The aim is to find the biaxial strain in the (001) plane at which the effective electron mass of FeAsS (P2_1/c) reaches 2.44 mₑ, within 0.02 mₑ. Calculations with r2SCAN in the unnamed plane-wave code answer this. The set of possible settings was limited to -2.25, -1.5, -0.75 and 0 %.

The starting point is -2.25 %. It gives 2.01 mₑ. Since the first setting lies at one end of the range, a result that is too low leaves only one side open. The search moves to -1.5 %. This run gives 2.14 mₑ. A linear estimate from the last two points puts the target near +0.23 %. We run at 0 %, the closest setting available. The result is 2.45 mₑ. The result falls within the tolerance. In total, the search took three runs.